This example shows how to search 9 crystals of two elements for a volume per atom of 37.8 Å³, to within 1.0 Å³, by calculating the volume per atom of one candidate at a time with PBE in the unnamed plane-wave code. We can make use of the mean atomic mass, which is known for every candidate and given in this table.

```
candidate,structure,mean atomic mass (u)
KMo2,P6/mmm,77
Zr3B5,Pm-3m,41
Bi2As,I4/mmm,164
CsSb2,P4/nmm,125
NaSc2,P6/mmm,38
SnO2,P4_2/mmc,50
Si2Ge,cubic Laves,43
Mo3H,P-6m2,72
Be3C2,R-3c,10
```

In earlier results for crystals of two elements, the mean atomic mass and the volume per atom mostly rise together, with a higher mean atomic mass going with a larger volume per atom. This tells us which candidate to pick.

First, Be3C2: the calculation gives 7.1 Å³.

That falls short of the target, so we choose a candidate with a higher mean atomic mass, namely CsSb2 at 125 u. The calculation gives 44.4 Å³.

Too high. Following the rule of thumb, we move to a lower mean atomic mass and try KMo2 (77 u), which gives 19.8 Å³.

It is worth pausing to see why we stop here. The guiding rule, together with what we have calculated, tells us that mean atomic mass ought to lie between 77 u and 125 u. When we check the remaining candidates, none of them does. The best result we obtained was for CsSb2, at 44.4 Å³, after three runs in all.